**Search over biaxial strain in the (0001) plane for a target in-plane stress in Al2AsP (R3m)**

For Al2AsP (R3m), the biaxial strain in the (0001) plane was sought at which the in-plane stress equalled 0.7 GPa to within 0.1 GPa. All runs used GFN1-xTB in tblite 0.8.0. Runs were restricted to -1, -0.5, +0.5 and +1 %.

At +1 %, the initial run yielded 1.4 GPa.

It was known that more stretching needs more tensile stress. As the current value was too high, the search moved to −0.5 %, which gave −0.8 GPa.

The last two runs, joined by a straight line, indicated about +0.52 %. At +0.5 %, the closest available, the result was 0.7 GPa.

The tolerance was met, and the search ended here.